This problem asks for the biaxial strain in the (10-10) plane that brings the strain normal to the plane of BaHfFe2O6 (R3) to 1.5 %, within 0.1 %. Each run is a SevenNet-l3i5 calculation in SevenNet. A run may be performed at each of the settings -2, -1, +1 and +2 %, but at no other setting.

The first run, at −1 %, gives 0.7 %. With the value too low, the choice of the next setting follows from physics: a crystal that is stretched in a plane usually gets thinner across it. The run at −2 % gives 1.5 %. This is within the tolerance, and the search ends here.